Among 13 crystals that contain gallium, we seek one with a density of states near the Fermi level of 0.39 states/eV per atom (within 0.02 states/eV per atom). Candidates are calculated singly, with PBEsol+D3 in GPAW, until one meets this. The crystal structures had been relaxed beforehand with another method, r2SCAN. The candidates, with their known mean atomic mass, are listed in the following table.

| candidate | structure | mean atomic mass (u) |
|---|---|---|
| Mg2GaTl | F-43m | 81 |
| AlGa3Sb3N | Pmm2 | 77 |
| AlGa3P2N2 | Cm | 41 |
| AlGaBi2 | R3m | 129 |
| AlGa3As3N | Pmm2 | 59 |
| BaGa3Cu | I4mm | 82 |
| Ga2SbP | R3m | 73 |
| Al2Ga2SbN3 | Pm | 45 |
| GaCuAu2 | Heusler | 132 |
| Ga3SbP2 | P3m1 | 65 |
| GaInSb2 | R-3m | 107 |
| GaCu6Sb | Pmm2 | 72 |
| GaAu | Pnma | 133 |

For crystals that contain gallium, previous results indicate that the density of states near the Fermi level is mostly higher where the mean atomic mass is higher. The search makes use of this when choosing the next crystal.

Starting with GaCu6Sb, we obtain a density of states near the Fermi level of 0.27 states/eV per atom.

That is too low, so the next candidate is a crystal with a higher mean atomic mass: BaGa3Cu, whose mean atomic mass is 82 u. It gives 0.42 states/eV per atom.

Assuming a straight line through the last two results gives an estimated mean atomic mass of 80 u. Of the candidates still open, Mg2GaTl, with 81 u, is closest. It gives 0.39 states/eV per atom.

This crystal is therefore the one we were looking for, and no further candidates need checking.